Adjustment of thickness of a film with (110) faces to obtain a prescribed electron affinity for CsI (CsCl type)

The target is an electron affinity of 1.07 eV for CsI (CsCl type), with an accepted deviation of 0.01 eV. The required thickness of a film with (110) faces is found from a series of rSCAN calculations in VASP. Relaxed structures from PBEsol served as input for the calculations reported here. Calculations can be performed only at 9.6, 12.7, 15.9 and 19.1 Å.

At 15.9 Å, a value of 1.10 eV is obtained in the first run. This value is above the target. Since the direction of the required change cannot be inferred from a single run, a second run is made at 9.6 Å, which gives 1.18 eV. The value moved away from the target. The setting is therefore changed in the opposite direction, to 19.1 Å, where 1.07 eV is obtained. The search therefore ends, the target of 1.07 eV having been reached within the tolerance after three runs.